Which of 9 crystals of space group P2_1 that contain germanium has a density of states near the Fermi level of 0.396 states/eV per atom, within 0.020 states/eV per atom? We calculate the density of states near the Fermi level for one candidate at a time, with PBE in the unnamed code.

Each candidate's mean atomic mass is already available:

```
candidate	mean atomic mass (u)
MnFeGe2	64.0
CoPtSiGe	88.7
CoNiSiGe	54.6
Ni2SiGe	54.5
Mo2SiGe	73.2
Pd2SiGe	78.4
Pt2SiGe	122.7
CoPdSiGe	66.5
Mn2SiGe	52.6
```

For crystals of space group P2_1 that contain germanium, earlier results suggest that the density of states near the Fermi level is mostly lower when the mean atomic mass is higher. We let this guide the search.

First comes CoPdSiGe: 0.430 states/eV per atom. This lies above the target. A crystal with a higher mean atomic mass comes next, namely Mo2SiGe (73.2 u), and the result is 0.700 states/eV per atom. The rule of thumb fails for Mo2SiGe: its result moved away from the target. The mean atomic mass is not the whole story, so we go on. Since the value is too high, the next candidate has a higher mean atomic mass: Pt2SiGe with 122.7 u, giving 0.229 states/eV per atom. Too low. We pick a crystal with a lower mean atomic mass, CoPtSiGe (88.7 u), and get 0.394 states/eV per atom. So this is the crystal we wanted, found after four runs.